Which of 17 crystals that contain silver has a density of 5.745 g/cm³ within 0.100 g/cm³? Density is calculated one candidate at a time with PBEsol+D3 in SIESTA.

Already known mean atomic mass per candidate:

| candidate | mean atomic mass (u) |
|---|---|
| GaAg2BTeSe3 (P1) | 82.6 |
| NaAgCO3 (P6_3/mmc) | 31.8 |
| Ag2CO3 (P6_3/mmc) | 46.0 |
| KAgSiO3 (C2/c) | 37.2 |
| AgCl (rock salt) | 71.7 |
| GaAg2BTe2Se2 (C2) | 88.7 |
| AlAgS2 (I-42d) | 49.7 |
| Li2Ag2I2O (I4/mmm) | 71.3 |
| AlAgO2 (I-42d) | 41.7 |
| AlAgS2 (R-3m) | 49.7 |
| Li2CuAgS2 (P-4m2) | 41.6 |
| NaAgBr2 (R-3m) | 72.7 |
| GaAg2BTe3Se (P1) | 94.8 |
| LiAgS (P4_2/mmc) | 49.0 |
| Ag2O (Pn-3m) | 77.2 |
| Al2AgAuS4 (I-4) | 60.9 |
| AgAuS (Cmcm) | 112.3 |

For crystals that contain silver, earlier results link a higher mean atomic mass mostly to a higher density. The choice of candidates follows this.

1. KAgSiO3 first. Its density comes out as 4.557 g/cm³.
2. Since the result falls short, the next pick has a higher mean atomic mass: Al2AgAuS4 at 60.9 u, yielding 4.988 g/cm³.
3. By a straight line through the last two results, the target lies near a mean atomic mass of 102.5 u. GaAg2BTe3Se, at 94.8 u, comes nearest and gives 6.360 g/cm³.
4. A straight line through the last two results puts the target at a mean atomic mass of about 79.6 u. Nearest among those left is Ag2O (77.2 u), giving 7.335 g/cm³.
5. Contrary to the rule of thumb, Ag2O moved the result away from the target. Something besides mean atomic mass matters here. The search goes on. With the result too high, the next pick was AgCl, whose mean atomic mass was lower at 71.7 u. It gave 6.022 g/cm³.
6. Linear estimate for mean atomic mass: about 70.5 u. Next Li2Ag2I2O, the nearest remaining at 71.3 u: 5.822 g/cm³.

This crystal is the one looked for, and the search ends here.